Suppose we want the mean nearest-neighbour distance of GaN (zinc blende) to be 1.9054 Å, within 0.0010 Å. At which thickness of a film with (110) faces does this happen? We find out through calculations with PBE, run in VASP. Only 6.4, 8, 9.7 and 11.3 Å are available as settings for the runs, and any answer must be chosen from among them.

We begin with a first run at 11.3 Å, which gives 1.9331 Å. Since the first run sat at the edge of the available settings and its value was too high, all remaining candidates lie on one side. Of these, 9.7 Å comes next, and it gives 1.9245 Å. The value moved toward the target without reaching it, so we take a further step to 8 Å. The result is 1.9218 Å. The last step went in the right direction but not far enough, so we continue further to 6.4 Å. This gives 1.9053 Å. This is close enough to 1.9054 Å to count as a match, so no further runs are needed. In total we made four runs.